### The formation energy of crystals of space group Ama2: a search for a target value

Here we search among crystals. There are 12 crystals of space group Ama2 to choose from. We want a formation energy of -0.669 eV/atom (within 0.060 eV/atom). Each calculation uses VASP with PBE+U and covers one candidate.

Each candidate's mean atomic mass is known in advance. The table gives it:

```
candidate    mean atomic mass (u)
KMnAgO2                      46.8
CrIn2Fe3O9                   39.5
Tl2Ni2Si2O7                  53.4
Mn2Ag2Si2O7                  38.0
CaMnGe2O7                    32.0
Na2Fe2Ge2O7                  31.9
Li2Ni2Ge2O7                  29.9
Na2Mn2Si2O7                  24.9
MnAg4O3                      66.8
Co2Ag2Ge2O7                  45.5
VMnO2F2                      29.3
Na2Ni2Si2O7                  25.5
```

For crystals of space group Ama2, past results show a trend. When the mean atomic mass is higher, the formation energy is mostly higher as well. We let this guide the search.

We start with CaMnGe2O7. The result is -2.110 eV/atom. Since the value is too low, a crystal with a higher mean atomic mass is chosen next. This is MnAg4O3, with 66.8 u, and it gives -0.635 eV/atom. We have found the crystal we were looking for. The search is over.